The task is to find the biaxial strain in the (001) plane at which the mean nearest-neighbour distance of La2Bi (I4/mmm) reaches 3.3368 Å, within 0.0007 Å. Each run is a PBEsol calculation in VASP. Runs are available only at the following settings: 0, +0.75, +1.5 and +2.25 %.

The search starts at +0.75 %, where the result is 3.3277 Å.

The result is too low, and because stretching a crystal usually moves its atoms apart, the search moves to +2.25 %. This run gives 3.3365 Å. The target of 3.3368 Å is met within the tolerance after two runs.